Calculations with PET-OMat-S in UPET are used to identify which of 8 crystals of space group Im-3m has a volume per atom of 12.79 Å³, to within 0.30 Å³. They are done one candidate at a time. The candidates and their known mean atomic mass are as follows.

\begin{tabular}{lr}
\hline
candidate & mean atomic mass (u) \\
\hline
MnNi4Ge3 & 63.45 \\
AlNi4Ge3 & 59.96 \\
In7Pd3 & 112.30 \\
CoRu7 & 95.80 \\
AlFe3Co4 & 53.78 \\
NbAu7 & 183.96 \\
Ti4Ir7Ge6 & 116.05 \\
LiMg4B3N6 & 15.76 \\
\hline
\end{tabular}

In earlier results for crystals of space group Im-3m, the mean atomic mass and the volume per atom mostly rise together: a higher mean atomic mass goes with a larger volume per atom. This is used to select the next candidate. The search opens with Ti4Ir7Ge6. Its volume per atom is 15.47 Å³. The result exceeds the target. The next candidate therefore has a lower mean atomic mass: CoRu7 (95.80 u), which gives 13.95 Å³. The last two results indicate, by a linear estimate, a mean atomic mass of roughly 80.35 u. Among those left, MnNi4Ge3 with 63.45 u is nearest, and its result is 12.55 Å³. Since this is within the tolerance, this crystal is the one that was looked for.